## Screening crystals that contain zirconium for a given band gap

Which of 8 crystals that contain zirconium has a band gap of 2.677 eV, within 0.100 eV? We calculate the band gap one candidate at a time with AM05 in VASP. All crystals entered the calculations in structures previously relaxed with PBEsol. The table below lists the mean atomic mass of each candidate, which is already known:

| candidate | mean atomic mass (u) |
|---|---|
| ZrSiC2 (P3m1) | 35.83 |
| ZrSiC2 (Cm) | 35.83 |
| ZrHfTi2O8 (Pmm2) | 41.12 |
| ZrTiO4 (C2/m) | 33.85 |
| ZrFe2Ge2 (I4/mmm) | 69.63 |
| ZrGe (NiAs type) | 81.93 |
| ZrTiSiGe (Pm) | 59.95 |
| ZrHfPb2O6 (P4/mmm) | 78.01 |

Among crystals that contain zirconium, a higher mean atomic mass has mostly gone with a smaller band gap in earlier results, and the search uses this as a guide.

The first result, for ZrSiC2 (Cm), is 0.430 eV. Too low. The next choice is ZrTiO4, whose mean atomic mass of 33.85 u is lower, and its result is 2.689 eV. This is within the tolerance, so this crystal is the one sought.